The aim of this numerical experiment is to find the biaxial strain in the (001) plane at which the strain normal to the plane of MnAu2 (I4/mmm) reaches 4.46 %, within 0.40 %, using AM05 calculations in VASP 6.6.1. Within the present set of calculations, the setting can take only the values -3, -1.5, +1.5 and +3 %, and values in between are not accessible.

Starting at -1.5 %, we obtain 1.93 %.

As the current result is too low and a crystal that is stretched in a plane usually gets thinner across it, the search continues on the side this indicates, with -3 %. That run gives 4.32 %. That is close enough to the target, so the search stops at this point, having taken two runs.